Locating the strain along [0001] under uniaxial stress at which GaAlN2 (P3m1) reaches a target mean nearest-neighbour distance

Target: a mean nearest-neighbour distance of 1.912 Å for GaAlN2 (P3m1), within 0.001 Å. Variable: strain along [0001] under uniaxial stress. Method: PBE in Quantum ESPRESSO. The available settings are limited to -2.25, -1.5, -0.75 and 0 %.

Starting at 0 %, the calculation gives 1.923 Å. The last result was too high. Given that stretching a crystal usually moves its atoms apart, -0.75 % is chosen next. It yields 1.919 Å. By a linear estimate the target lies at about -2.06 %. The next run is at the nearest available setting, -2.25 %: 1.912 Å. The result lies within tolerance. Total: three runs.